## Which thickness of a film with (110) faces gives TiN (rock salt) the wanted surface energy

Using VASP with PBE, runs for TiN (rock salt) at different values of thickness of a film with (110) faces are made until the surface energy comes within 0.010 J/m² of 2.578 J/m². Runs can be done at 4.5, 6, 7.5 and 9 Å only.

The search starts at 7.5 Å, which gives 2.671 J/m². The value lies above the target. Since one run cannot tell which direction helps, a second is made at 4.5 Å, with 2.787 J/m². Next comes 9 Å, on the other side, because the previous step led away from the target. It yields 2.579 J/m². That is within tolerance, so the search stops here.

Every run mentioned above appears in the table below, in run order.

```
thickness (Å)	surface energy (J/m²)
7.5	2.671
4.5	2.787
9	2.579
```